### Finding the right density of states near the Fermi level among crystals of two elements

This search goes through 10 crystals of two elements looking for a density of states near the Fermi level of 0.081 states/eV per atom (tolerance 0.010 states/eV per atom). Each candidate is calculated on its own, using HSE06+D3(BJ) in VASP. The crystal structures were relaxed beforehand with r2SCAN+D3(BJ).

Here is the mean atomic mass for every candidate, known before the search:

```
candidate          mean atomic mass (u)
TiTe2 (P6_3/mmc)                 101.02
AsS (NiAs type)                   53.49
HfTe2 (CdI2 type)                144.56
TiSe2 (CdI2 type)                 68.60
AsS (zinc blende)                 53.49
HgF (wurtzite)                   109.79
GaSe (rock salt)                  74.35
TaS2 (CdI2 type)                  81.69
HfTe2 (R-3m)                     144.56
GeS2 (P6_3/mmc)                   45.58
```

The choice is guided by earlier results for crystals of two elements, where a higher mean atomic mass mostly came with a lower density of states near the Fermi level.

1. HgF goes first and gives 0.202 states/eV per atom.
2. Since the value exceeds the target, the next candidate is HfTe2 (CdI2 type), whose mean atomic mass is higher at 144.56 u. Its result is 0.084 states/eV per atom.

So this crystal is the one the search was after. Done after two runs.